Among 8 films with (110) faces that contain gold, one is to be found whose maximum atomic spin moment equals 2.85 μB within a tolerance of 0.10 μB. The candidates are calculated one after another, with PBEsol in Quantum ESPRESSO 7.5. The following values of the density of states near the Fermi level are available from earlier calculations.

\begin{tabular}{lrrr}
\hline
candidate & crystal structure & film & DOS within 0.2 eV of the Fermi level (states/eV per atom) \\
\hline
MnAu2(110) & I4/mmm & 11.8 Å & 0.5 \\
Fe2CoAu(110) & Pmmm & 6.4 Å & 1.2 \\
TiAu2(110) & I4/mmm & 12.1 Å & 0.7 \\
Ni4AuPt(110) & – & 8 Å, Au at the surface & 1.6 \\
BaMnAu2(110) & P4/mmm & 4.9 Å & 0.5 \\
Mn2AuIr(110) & P4/mmm & 5.9 Å & 1.0 \\
MnAu4(110) & I4/m & 4.6 Å & 0.3 \\
Ni2AuPt(110) & – & 8 Å, Au at the surface & 1.4 \\
\hline
\end{tabular}

Among films with (110) faces that contain gold, a higher density of states near the Fermi level has mostly been found to go with a smaller maximum atomic spin moment. The choice of candidates is guided accordingly. For Mn2AuIr(110), taken first, the maximum atomic spin moment comes out as 3.85 μB. Since the result exceeds the target, the next candidate should have a higher density of states near the Fermi level. Fe2CoAu(110) is chosen (1.2 states/eV per atom), and 2.79 μB is obtained. This crystal meets the target within the tolerance, and no further candidates are examined after two runs.